At what strain along [100] under uniaxial stress does Al4In2P5N (Cm) have a volume per atom of 20.23 Å³, to within 0.01 Å³? I find out with calculations in VASP, using r2SCAN. Only the settings -0.75, 0, +0.75 and +1.5 % are open to calculation.

The run at 0 % comes first and gives 20.17 Å³. Because stretching a crystal usually gives it more volume, a value that is too low tells me which side to search. I choose +0.75 % and obtain 20.24 Å³. This result lies close enough to 20.23 Å³, and the search ends after two runs. Interpolation between the runs puts exactly 20.23 Å³ at about +0.643 %.